We seek the share of Se replaced by Sb for which the calculated distance to the site's neighbours of AgBiSe2 (R-3m) equals 2.976 Å within 0.001 Å. All runs use PET-MAD-S 1.6 in UPET 0.3.1. Calculations are available only at the following settings: 0, 7.14, 12.5 and 25 %.

Starting at 0 %, the calculation gives 2.922 Å.
Since the first run sat at the end of the available range and fell short of the target, the remaining candidates all lie on one side. 7.14 % is taken next and yields 2.971 Å.
The change was in the right direction but too small. Going on to 12.5 % gives 2.976 Å.
This agrees with the target of 2.976 Å to within the tolerance, which ends the search after three runs.